Using PBE in VASP, we calculate the ionisation energy of candidates from a set of 11 films with (11-20) faces, one at a time, until one lies within 0.080 eV of 4.778 eV. Structure relaxation was done beforehand, using r2SCAN.

The table below lists the band gap of each candidate, taken from earlier calculations.

| candidate | crystal structure | film | band gap (eV) |
|---|---|---|---|
| MgZnO2(11-20) | R-3m | 7.5 Å | 0.75 |
| ScAlO3(11-20) | R3c | 5.1 Å | 3.56 |
| CdZnS2(11-20) | R3m | 9.9 Å | 1.90 |
| CdSe(11-20) | wurtzite | 4.3 Å | 2.17 |
| BaNa2S2(11-20) | P-3m1 | 13.6 Å | 2.48 |
| InP(11-20) | wurtzite | 8.3 Å | 1.50 |
| KClO3(11-20) | R3m | 8.6 Å | 5.39 |
| Si3Ge2Sn(11-20) | P3m1 | 8.1 Å, H-capped | 1.21 |
| GeSnTeSe(11-20) | R3m | 6.3 Å | 0.62 |
| CaCd2P2(11-20) | P-3m1 | 6.4 Å | 0.48 |
| Al2PN(11-20) | P3m1 | 5.2 Å | 1.44 |

For films with (11-20) faces, earlier results suggest that the band gap and the ionisation energy rise together: a larger band gap mostly means a higher ionisation energy. The choice of candidate follows this rule. First we calculate Al2PN(11-20) and get 5.361 eV. That is too high, so we move to a crystal with a smaller band gap: CaCd2P2(11-20), at 0.48 eV. It gives 4.463 eV. Drawing a straight line through the last two points, we expect the target near a band gap of 0.82 eV. We pick MgZnO2(11-20) (0.75 eV), the nearest remaining, and get 4.707 eV. This is the one we were looking for, found after three runs.